Which of 8 crystals that contain tin has a band gap of 1.2 eV, within 0.1 eV? We calculated the band gap for one candidate at a time with HSEsol in VASP.

For all candidates the mean atomic mass is already available:

```
candidate   structure  mean atomic mass (u)
Cu3Sn           Fm-3m                  77.3
Pd3Sn           Fm-3m                 109.5
Sn2PbTe3        P-3m1                 137.9
CdSnP2          I-42d                  73.3
Cd2SnPbP4         I-4                  84.3
Zn2GeSnAs4        I-4                  77.7
Au3Sn           Fm-3m                 177.4
ZnSnAs2         I-42d                  83.5
```

Among earlier results for crystals that contain tin, those with a higher mean atomic mass mostly have a smaller band gap, which guides the choice here.

1. Starting with ZnSnAs2, we obtain 0.8 eV.
2. That is too low, so next is a crystal with a lower mean atomic mass: CdSnP2, at 73.3 u. It gives 1.2 eV.

That identifies the crystal sought, and no further candidates are needed.